Calculations with BLYP in SIESTA, one candidate at a time, should find which of 10 crystals that contain niobium has a density of 9.1 g/cm³ within 0.2 g/cm³. The following table shows the mean atomic mass, known in advance for every candidate.

```
candidate          structure  mean atomic mass (u)
SrNb2C2                 P2/m                 59.49
NbRe                    Cmmm                139.56
Ba2YNbO6               Fm-3m                 55.25
Ti3TaNbRu5                Pm                 92.28
TaNb3O10                  Pm                 44.26
HfNb2Pb3O9              Cmmm                 75.33
Nb4AsP3                   C2                 67.43
Na2TaNbO6                 R3                 41.58
KNbO3       cubic perovskite                 36.00
NbN                rock salt                 53.46
```

Earlier results for crystals that contain niobium guide the search. In these crystals, the density is mostly higher when the mean atomic mass is higher.

We begin with Ba2YNbO6 and obtain 5.7 g/cm³.

The value falls short, so the search moves to a higher mean atomic mass. Ti3TaNbRu5, at 92.28 u, returns 9.7 g/cm³.

A linear estimate gives a mean atomic mass of about 86.73 u. HfNb2Pb3O9 comes nearest among the remaining candidates, with 75.33 u, and its result is 8.7 g/cm³.

The search ends here without a match. The results so far, together with the rule that guides the search, place the wanted crystal at a mean atomic mass between 75.33 u and 92.28 u, but none of the untried candidates falls in that range. The closest result is that of HfNb2Pb3O9, at 8.7 g/cm³.